Question: what biaxial strain in the (0001) plane gives Ga6In2Se5S3 (P3m1) a band gap of 0.62 eV, within 0.02 eV? Runs at several settings with PBE+D3(BJ) in Quantum ESPRESSO 7.5 answer it. Possible runs are restricted to the settings -2.25, -1.5, -0.75 and 0 %.

We start at -2.25 % and obtain 1.04 eV. Next run: -0.75 %, which gives 0.75 eV. It was chosen because the first run used a setting at one end of the range and gave too high a value, so all remaining candidates lie on one side. Drawing a straight line through the last two points puts the target near -0.08 %. We run at 0 %, the closest setting, and get 0.62 eV. Since this lies within the tolerance, the setting is accepted and the search ends.